**Target band gap for AlGaO3 (R3m): search over biaxial strain in the (0001) plane**

The aim is to find the biaxial strain in the (0001) plane at which the band gap of AlGaO3 (R3m) reaches 2.45 eV, within 0.02 eV. This is determined by calculations with PBE+D4 in CP2K. Calculations are available only at the following settings: -2, -1, 0, +1 and +2 %.

Starting at 0 %, the calculation returns 2.57 eV. Too high so far. The direction cannot be inferred from a single run, so the next run is at +1 %, with a result of 2.45 eV. The deviation from the target is within the tolerance. The search therefore ends.